Task: find the share of Si replaced by Ge that brings the linear thermal expansion coefficient at 300 K of Mg2Si (antifluorite) to 17.86 ×10⁻⁶/K (tolerance 0.20 ×10⁻⁶/K). Method: PET-OMAD-S, program: UPET 0.3.1. The set of settings for which results can be obtained is limited to 0, 25, 50 and 75 %.

Starting at 50 % gives 15.61 ×10⁻⁶/K. The value lies below the target. With only one run, the direction is unknown, so 0 % is tried next. It yields 13.39 ×10⁻⁶/K. The value moved away from the target. Turning to the other side, to 75 %, gives 17.88 ×10⁻⁶/K. This meets the target 17.86 ×10⁻⁶/K within the tolerance. The search ends, having taken three runs. By interpolation between the runs, 17.86 ×10⁻⁶/K lies at about 74.8 %.